# NaTi2BiO6 (R3): the strain along [0001] under uniaxial stress required for a prescribed electronic permittivity

We sought the strain along [0001] under uniaxial stress at which the electronic permittivity of NaTi2BiO6 (R3) reaches 6.565, within 0.010, using PBEsol calculations in the unnamed plane-wave code. Runs can be carried out only at -0.8, 0, +0.8 and +1.6 %, with no intermediate settings.

Starting at 0 %, we obtain 6.667. Being too high, this value called for a second run to establish the direction, and at -0.8 % we find 6.740. A straight line through the last two runs reaches the target at about +1.12 %. The nearest available setting is +0.8 %, which gives 6.600. Moving in the same direction to +1.6 %, since the last step had not gone far enough, we find 6.534. The target of 6.565 lies between the results for the neighbouring settings +0.8 % and +1.6 %, but neither result is within the tolerance. The closer of the two is +1.6 %, with 6.534, and a straight line between the two results reaches the target at about +1.22 %.